# Screening crystals of space group R-3m by minimum direct gap

Here the question is which of 13 crystals of space group R-3m reaches a minimum direct gap of 3.59 eV, within 0.20 eV. We answer it by calculating one candidate after another with PBE0@PBE in GPAW. Before these calculations, the crystal structures had been relaxed with PBEsol. The table below lists the mean atomic mass of each candidate, which is already known.

<table>
<tr><th>candidate</th><th>mean atomic mass (u)</th></tr>
<tr><td>GaAlN2</td><td>31</td></tr>
<tr><td>MgZnSe2</td><td>62</td></tr>
<tr><td>RbKCl2</td><td>49</td></tr>
<tr><td>MgGeN2</td><td>31</td></tr>
<tr><td>KTlO2</td><td>69</td></tr>
<tr><td>MgGeO2</td><td>32</td></tr>
<tr><td>K4HgP2</td><td>60</td></tr>
<tr><td>Ba2PCl</td><td>85</td></tr>
<tr><td>Mg3ZnSn2O8</td><td>36</td></tr>
<tr><td>Mg2Pt3O8</td><td>59</td></tr>
<tr><td>PtGeF6</td><td>48</td></tr>
<tr><td>Na4HgP2</td><td>51</td></tr>
<tr><td>RbClF2</td><td>40</td></tr>
</table>

Earlier results indicate that, within crystals of space group R-3m, the minimum direct gap is mostly smaller where the mean atomic mass is higher. This trend guides the selection.

First in line is MgZnSe2, with a calculated minimum direct gap of 2.24 eV. Too low, so we pick a crystal with a lower mean atomic mass. The choice is RbKCl2, at 49 u, which gives 7.21 eV. The last two results, joined by a straight line, reach the target at a mean atomic mass of about 58 u. Next comes Mg2Pt3O8, the closest left at 59 u, which gives 4.20 eV. From the last two results, a linear estimate places the target at a mean atomic mass of about 61 u. We choose K4HgP2, whose mean atomic mass of 60 u is nearest, and obtain 2.41 eV. The search finds no crystal that meets the target. Its rule and the data collected so far limit the mean atomic mass of the wanted crystal to the range from 59 u to 60 u, but the list of untried candidates contains none in that range. Mg2Pt3O8 gives the nearest value, 4.20 eV.